At which strain along [001] under uniaxial stress does the mean nearest-neighbour distance of TaNb2C3 (Immm) reach 2.2226 Å, within 0.0004 Å? This is answered by calculations with rev-vdW-DF2 in CP2K. The possible settings for a run are limited to -2.25, -1.5, -0.75 and 0 %, so the answer has to be found among these values.

At -2.25 %, the starting point, the calculation gives 2.2182 Å. The value so far is too low. Since stretching a crystal usually moves its atoms apart, the next run moves to -1.5 %, which gives 2.2229 Å. That is within the tolerance, and no further run is needed. For reference, interpolating between the runs gives about -1.548 % as the setting for exactly 2.2226 Å.